Screening of crystals that contain phosphorus for a target maximum zone-centre phonon frequency without LO shift

Calculations with PET-MAD-S 1.6 in UPET are used to find, among 10 crystals that contain phosphorus, one with a maximum zone-centre phonon frequency without LO shift of 652.4 cm⁻¹ within 10.0 cm⁻¹. Each calculation treats a single candidate. For each candidate, the table below gives the mean nearest-neighbour distance obtained in previous calculations.

\begin{tabular}{lrr}
\hline
candidate & structure & mean nearest-neighbour distance (Å) \\
\hline
HgSnPN & P3m1 & 2.2268 \\
Ga4SbAs2P & P3m1 & 2.4473 \\
AlGa2P3 & P3m1 & 2.3610 \\
Al2PN & P3m1 & 2.0216 \\
WMoAs2P2 & Cm & 2.3651 \\
Al5As2P3 & R3m & 2.3920 \\
In4Sb3P & P-4m2 & 2.7411 \\
Ga5As4P & R3m & 2.4248 \\
Al2PN & Pmc2\_1 & 2.0314 \\
In6Sb3As2P & Pm & 2.6632 \\
\hline
\end{tabular}

In earlier results for crystals that contain phosphorus, the mean nearest-neighbour distance and the maximum zone-centre phonon frequency without LO shift mostly move in opposite directions, a larger mean nearest-neighbour distance corresponding to a lower maximum zone-centre phonon frequency without LO shift. This trend directs the search.

1. The first calculation, for Ga4SbAs2P, yields a maximum zone-centre phonon frequency without LO shift of 351.0 cm⁻¹.
2. Too low a result calls for a smaller mean nearest-neighbour distance. The candidate Al2PN (P3m1), at 2.0216 Å, gives 667.2 cm⁻¹.
3. The last two results, connected by a straight line, point to a mean nearest-neighbour distance of about 2.0415 Å. The next candidate is therefore Al2PN (Pmc2_1), whose mean nearest-neighbour distance of 2.0314 Å is closest. Its result is 658.7 cm⁻¹.

The crystal sought has thereby been found, after three runs in total.